### Crystals that contain silver with a prescribed elastic constant C12

Which of the 13 crystals that contain silver has an elastic constant C12 of 51 GPa, within 3 GPa, is found by calculating candidates in turn with MACE-MPA-0 in MACE. For each candidate, the formation energy is already available from previous calculations:

```json
[
  {"candidate": "Al2NiAg", "structure": "R3m", "formation energy (eV/atom)": -0.0814},
  {"candidate": "CoCu2Ag", "structure": "P6/mmm", "formation energy (eV/atom)": 0.5426},
  {"candidate": "Co2AgMo", "structure": "P4/mmm", "formation energy (eV/atom)": 0.4592},
  {"candidate": "CoCuAgSn", "structure": "F-43m", "formation energy (eV/atom)": 0.2034},
  {"candidate": "TlAgSe2", "structure": "P3m1", "formation energy (eV/atom)": -0.1748},
  {"candidate": "Co3Ag", "structure": "I4/mmm", "formation energy (eV/atom)": 0.3579},
  {"candidate": "GaAg2BiO4", "structure": "P-3m1", "formation energy (eV/atom)": -1.0054},
  {"candidate": "ScAgSi", "structure": "P-62m", "formation energy (eV/atom)": -0.5339},
  {"candidate": "LiAg2", "structure": "P-62m", "formation energy (eV/atom)": -0.1763},
  {"candidate": "Li4InAg2Bi", "structure": "R3m", "formation energy (eV/atom)": -0.3333},
  {"candidate": "Cd2AgH3O", "structure": "P4/mmm", "formation energy (eV/atom)": 0.0347},
  {"candidate": "La2TlCdAg4", "structure": "P4/mmm", "formation energy (eV/atom)": -0.2913},
  {"candidate": "Ca2AlAgTe4", "structure": "I-42m", "formation energy (eV/atom)": -0.8580}
]
```

In earlier results for crystals that contain silver, the formation energy and the elastic constant C12 mostly rise together: a higher formation energy, a higher elastic constant C12. This trend guides the search among the candidates.

1. CoCu2Ag is calculated first and gives 88 GPa.
2. Too high. Next is a crystal with a lower formation energy, namely CoCuAgSn (0.2034 eV/atom), which gives 116 GPa.
3. Contrary to the rule of thumb, CoCuAgSn lies further from the target. Hence the formation energy does not decide alone, and the search goes on. To lower the result, ScAgSi is taken next, with a lower formation energy of -0.5339 eV/atom. It gives 50 GPa.

With 50 GPa, ScAgSi fulfils the condition after three runs.